Determination of the strain along [100] under uniaxial stress at which SiGe2Sn3N8 (Pm) attains a specified density

The strain along [100] under uniaxial stress at which the density of SiGe2Sn3N8 (Pm) reaches 5.259 g/cm³, within 0.004 g/cm³, is sought. It is determined by calculations with SevenNet-l3i5 in SevenNet. Only the settings -1.5, -0.75, 0, +0.75 and +1.5 % can be used for runs.

The search is begun at 0 %, where 5.303 g/cm³ is found. The current value being too high, the next setting is taken on the side indicated by the fact that stretching a crystal usually lowers its density. At +0.75 %, 5.282 g/cm³ is found. On a straight line through the last two results the target lies near +1.57 %. This is approximated by +1.5 %, which gives 5.261 g/cm³. The target of 5.259 g/cm³ is thus reached within the tolerance, and the search ends here.